This section determines the share of P replaced by Si for which B6AsP5 (Cm) attains a maximum gap near the Fermi level of 0.56 eV, to within 0.04 eV, using r2SCAN+rVV10 calculations in VASP 6.6.1. The crystal structures used here had been relaxed beforehand with r2SCAN. The calculations are possible at the settings 0, 6.67, 10 and 20 % and at no others.

The first calculation, at 10 %, gives 1.12 eV.
This is too high, and a single run does not show which way the setting should move, so a second run is made at 0 %. It gives 1.33 eV.
This moved away from the target, and the search therefore turns to the other side, to 20 %, where the result is 0.57 eV.
This is within the tolerance, and the search ends here after three runs.